**Al2GaAs3 (P3m1): finding the biaxial strain in the (11-20) plane that gives a chosen volume per atom**

Using GFN1-xTB in tblite 0.8.0, I searched for the biaxial strain in the (11-20) plane that brings the volume per atom of Al2GaAs3 (P3m1) to 22.64 Å³, within 0.04 Å³. The available settings are 0, +0.8, +1.6 and +2.4 %. No runs are possible between or beyond these values.

The search began at 0 %, with a result of 22.44 Å³.

The current value is too low. Stretching a crystal usually gives it more volume, so I chose +0.8 % as the next setting. It gave 22.66 Å³.

Since this lies within the tolerance, no further runs were needed. The search took two runs in total.

Interpolating between the runs, I estimate that exactly 22.64 Å³ would be reached at about +0.727 %.